This section asks one question. What biaxial strain in its plane gives WS2 (single layer) a minimum direct gap of 1.80 eV, within 0.03 eV? Runs with PBE in FLEUR settle it. The crystal structures had been relaxed with PBEsol before these calculations. We can compute results at -2, -1, 0, +1 and +2 %, and at no other setting.

First, a run at −2 %. It gives 2.27 eV. The search started from an extreme setting. That run gave a value that was too high. All remaining settings therefore lie on one side. The next choice was −1 %, which gave 2.11 eV. A straight line through the last two runs reaches the target at about +0.9 %. The nearest available setting is +1 %. It gives 1.81 eV. This meets the target of 1.80 eV within the tolerance. The search ends after three runs.